# Finding the strain along [001] under uniaxial stress that gives CaS (rock salt) a chosen volume per atom

The volume per atom of CaS (rock salt) should come to 22.66 Å³, within 0.03 Å³. The question is which strain along [001] under uniaxial stress achieves this. Runs with MACE-MPA-0+D3(BJ) in MACE are used to find out. Settings are fixed in advance. They are -2, -1, 0, +1 and +2 %, and runs are possible at these only.

First run: at 0 %, the value is 22.49 Å³. So far the result is too low. Since stretching a crystal usually gives it more volume, the search moves to +1 %. That run gives 22.65 Å³. The result meets the target of 22.66 Å³ within the tolerance. The search stops after two runs.